### Finding the share of O replaced by Se that gives BaWO4 (I4_1/a) a chosen lattice parameter c

We want the share of O replaced by Se that brings the lattice parameter c of BaWO4 (I4_1/a) to 12.9860 Å, to within 0.0600 Å. Calculations with HSE06 in the unnamed code are used to find it. In this workflow the setting can take the values 0, 3.12, 6.25 and 12.5 % and nothing in between.

We start at 12.5 % and obtain 13.9400 Å.

The first run used the setting at one end of the available range, and its result was too high. That leaves only the settings on one side, so the workflow moves on to 6.25 %, which gives 13.1902 Å.

Fitting a straight line to the last two runs places the target at about 4.5 %. We take 3.12 %, the nearest available setting, which yields 12.9683 Å.

With that, the target is reached within the tolerance and the workflow stops.